We searched 13 crystals that contain magnesium for one with a band gap of 2.560 eV, within 0.100 eV. Each candidate was calculated in turn with mBJ in VASP. All structures were first relaxed with PBE.

The known mean atomic mass of every candidate is listed below.

<table>
<tr><th>candidate</th><th>mean atomic mass (u)</th></tr>
<tr><td>Mg3B2S6 (Pnnm)</td><td>26.1</td></tr>
<tr><td>Mg2ZnCdS4 (I-42m)</td><td>44.3</td></tr>
<tr><td>MgZnO2 (P4/mmm)</td><td>30.4</td></tr>
<tr><td>MgCdSe2 (P3m1)</td><td>73.7</td></tr>
<tr><td>MgZnO2 (Cmmm)</td><td>30.4</td></tr>
<tr><td>Mg2HgO3 (Immm)</td><td>49.5</td></tr>
<tr><td>MgSiO3 (Ibam)</td><td>20.1</td></tr>
<tr><td>Mg2Cd3SeS4 (R3m)</td><td>59.3</td></tr>
<tr><td>Mg5Te3Se2 (R3m)</td><td>66.2</td></tr>
<tr><td>Mg2ZnO3 (P-3m1)</td><td>27.0</td></tr>
<tr><td>LaMgAlO4 (I4mm)</td><td>36.3</td></tr>
<tr><td>Mg2SeS (P-4m2)</td><td>39.9</td></tr>
<tr><td>Mg3ZnO4 (C2/m)</td><td>25.3</td></tr>
</table>

The choice of candidates followed a trend from earlier results for crystals that contain magnesium. In these, the band gap mostly falls as the mean atomic mass rises.

We began with MgSiO3, which gives 7.202 eV. The result exceeds the target. MgCdSe2, with its higher mean atomic mass of 73.7 u, gives 2.543 eV. This crystal meets the target of 2.560 eV, and the search ends.